Question: for which thickness of a film with (110) faces is the electron affinity of MgO (rock salt) equal to 2.73 eV, within 0.01 eV? I settle it with calculations at the PBEsol level in VASP 6.6.1. Before these calculations, I relaxed the crystal structures with r2SCAN. The settings available to me are 6, 10.4, 14.9 and 19.3 Å, and nothing in between.

The first run, at 19.3 Å, gives 2.47 eV. I began with the setting at the end of the range. The value there is too low, so the remaining candidates all lie on one side, and I continue with 10.4 Å, which gives 2.55 eV. The direction was right, the step too small, so I try 6 Å further on, which gives 2.73 eV. That is close enough to the target of 2.73 eV, and I stop.

Here is the full list of runs, kept in the order I ran them.

| thickness (Å) | electron affinity (eV) |
|---|---|
| 19.3 | 2.47 |
| 10.4 | 2.55 |
| 6 | 2.73 |